Matching a wanted maximum zone-centre phonon frequency without LO shift within crystals that contain beryllium

I wanted to find, among 10 crystals that contain beryllium, one with a maximum zone-centre phonon frequency without LO shift of 577.34 cm⁻¹ give or take 20.00 cm⁻¹. Each candidate was calculated in turn with PET-MAD-S 1.6 in UPET.

Here is the mean nearest-neighbour distance for each candidate, taken from earlier calculations:

| candidate | mean nearest-neighbour distance (Å) |
|---|---|
| Zn3BeCd4Te8 (Pm) | 2.647 |
| BeCd2 (Amm2) | 2.570 |
| Be4PbSe4S (Imm2) | 2.280 |
| BeHgS2 (P4/mmm) | 2.571 |
| MgBeSe2 (P6_3mc) | 2.321 |
| BeO (P4_2/mnm) | 1.616 |
| Be2CuH6 (C222) | 1.456 |
| BePbAs2 (R3m) | 2.420 |
| Zn2BeSeS2 (P3m1) | 2.240 |
| Be3TlBi2P (P-6m2) | 2.453 |

I chose the next candidate using a trend from earlier results: for crystals that contain beryllium, a larger mean nearest-neighbour distance mostly means a lower maximum zone-centre phonon frequency without LO shift.

The first candidate is Be2CuH6, and its maximum zone-centre phonon frequency without LO shift comes out as 2217.40 cm⁻¹.

This is too high, so a crystal with a larger mean nearest-neighbour distance is next: Zn3BeCd4Te8, with 2.647 Å. It gives 416.03 cm⁻¹.

Linearly, the last two results point to a mean nearest-neighbour distance of about 2.540 Å. The nearest remaining crystal is BeCd2 with 2.570 Å. It comes out at 459.31 cm⁻¹.

A linear estimate from the last two results gives a mean nearest-neighbour distance of roughly 2.360 Å, so I went with MgBeSe2 (2.321 Å), the closest left, and got 565.83 cm⁻¹.

This is the one, and the search ends here.